Search among crystals of space group P-43m that contain oxygen for a specified minimum direct gap

Which of 10 crystals of space group P-43m that contain oxygen has a minimum direct gap of 1.62 eV within 0.10 eV? To answer this, candidates were calculated one after another using PBEsol as implemented in the unnamed plane-wave code. The formation energy of each candidate, as known from earlier calculations, is listed in the table below.

| candidate | formation energy (eV/atom) |
|---|---|
| Hf3SnO8 | -3.056 |
| Cu4SO | -0.212 |
| Cu4SeO | -0.093 |
| Ag4SO | -0.021 |
| ZrHf3O8 | -3.505 |
| Au4SO | 0.027 |
| Li4SO | -1.319 |
| Hf3TiO8 | -3.425 |
| Be4S3O | -1.362 |
| Be4Se3O | -1.054 |

The choice of the next candidate draws on earlier results for crystals of space group P-43m that contain oxygen, in which a higher formation energy was mostly accompanied by a smaller minimum direct gap. The first candidate is Hf3SnO8, for which the minimum direct gap comes out at 3.97 eV. This is too high, so a crystal with a higher formation energy was chosen next: Cu4SO, with a formation energy of -0.212 eV/atom. It gives 1.10 eV. Joining the last two points by a straight line suggests a formation energy of roughly -0.727 eV/atom. We therefore calculated Be4Se3O (-1.054 eV/atom), the closest of those left, obtaining 1.56 eV. The search thus ends with this crystal, whose value agrees with the target of 1.62 eV within the tolerance.